# Setting the lattice parameter a of HfC (rock salt) by adjusting the share of Hf replaced by W

We look for the share of Hf replaced by W that brings the lattice parameter a of HfC (rock salt) to 4.634 Å, allowing a deviation of 0.003 Å. Each run uses SevenNet-l3i5 in SevenNet 0.13.0. Only the settings 0, 6.25, 12.5 and 25 % are available for the runs, so the answer has to be one of these.

Starting at 25 %, we obtain 4.592 Å. Next comes 6.25 %, which gives 4.634 Å. It is chosen because the first run, made at the extreme setting, gave a value that was too low, so only settings on the opposite side are left to try. No more runs are needed, since this result is within the tolerance of the target.